# Searching among crystals that contain strontium for a chosen Debye temperature

The search here runs through 11 crystals that contain strontium, looking for a Debye temperature of 320 K within 10 K. Each candidate is calculated in turn with PET-OMat-S+D3(BJ), using UPET. Known values of mean atomic mass for all candidates are collected below.

```
candidate           mean atomic mass (u)
Cs5Sr2Bi2Sb (I4mm)                137.95
CsSrI2Cl (Pm)                     101.96
SrAlInS4 (Ama2)                    51.09
SrAlGeH (P3m1)                     47.06
SrH2 (fluorite)                    29.88
Sr3AsCl3 (Pm-3m)                   63.45
Ba3SrS6 (Imm2)                     69.20
SrScGeH (P-6m2)                    51.55
SrBiIO2 (Cmcm)                     91.10
SrBiClO2 (Cmcm)                    72.81
Sr2CaGa3Si3H3 (R3)                 42.65
```

A useful pattern holds for crystals that contain strontium in earlier results: a higher mean atomic mass mostly comes with a lower Debye temperature.

The first candidate is SrAlGeH, and its Debye temperature comes out as 401 K. Since the value is above the target, SrBiClO2 follows, its mean atomic mass of 72.81 u being higher. It returns 226 K. Going by a straight line through the last two results, the target should sit at a mean atomic mass of about 58.98 u. Next comes Sr3AsCl3 (63.45 u), giving 272 K. A straight line through the last two results puts the target at a mean atomic mass of about 53.68 u. Of the candidates left, SrScGeH comes nearest (51.55 u), and it gives 323 K. This is the crystal the search was looking for, found after four runs.